At which pressure does the density of AlB3As2N2 (Pmm2) reach 4.17 g/cm³, within 0.02 g/cm³? Calculations with LDA in GPAW 26.7.0 answer this. Results can be obtained at 0, 2, 4 and 6 GPa only.

The first run, at 0 GPa, gives 3.80 g/cm³. So far the value is too low. It is known that pressure raises the density. This points to 4 GPa as the next setting. The result is 4.07 g/cm³. A straight line through the last two runs reaches the target near 5.5 GPa. The nearest available setting is 6 GPa, which gives 4.17 g/cm³. The result is close enough to the target. No further runs are needed.